Which of the films with (100) faces has the wanted ionisation energy

You want to know which of 14 films with (100) faces comes to an ionisation energy of 9.7 eV, give or take 0.2 eV. I work through them one at a time with PBE0@PBE in GPAW. The geometries are those relaxed with LDA, a separate step with another method. Earlier calculations give the band gap for each candidate, listed below.

```
candidate        crystal structure    film  band gap (eV)
InHO2(100)                  Pmn2_1   4.9 Å          4.000
LiAgS(100)                    Cmcm   4.5 Å          4.127
SiGeO4(100)                 Pmn2_1   6.9 Å          3.852
ZnHgF4(100)                   Cmmm  14.0 Å          4.309
Li2Bi2Se3S(100)               Imm2   5.6 Å          2.222
HfO2(100)                 P4_2/nmc   5.3 Å          4.826
Ga2InAs3(100)                 Imm2   6.1 Å          1.513
Al2InAs3(100)                I-4m2   8.2 Å          2.349
ZnO(100)                  P4_2/mnm   8.3 Å          3.694
HfGeO4(100)                   Cmmm   6.5 Å          4.341
IrSbS(100)                  Pmn2_1   3.8 Å          1.401
CO2(100)                  P4_12_12   8.0 Å          7.252
AlGaO3(100)                   C2/m  11.5 Å          5.905
ZrHfO4(100)                   Pmmn   3.5 Å          6.236
```

For films with (100) faces, earlier results show the band gap and the ionisation energy mostly rising together. I use this to pick the next candidate.

First comes Li2Bi2Se3S(100). Its ionisation energy is 5.6 eV. The value is too low. Next is ZrHfO4(100), with a larger band gap of 6.236 eV, and it gives 7.5 eV. Too low, so I move to a larger band gap. CO2(100) has 7.252 eV and comes out at 9.8 eV. It falls within the tolerance, so this crystal is the one, found after three runs.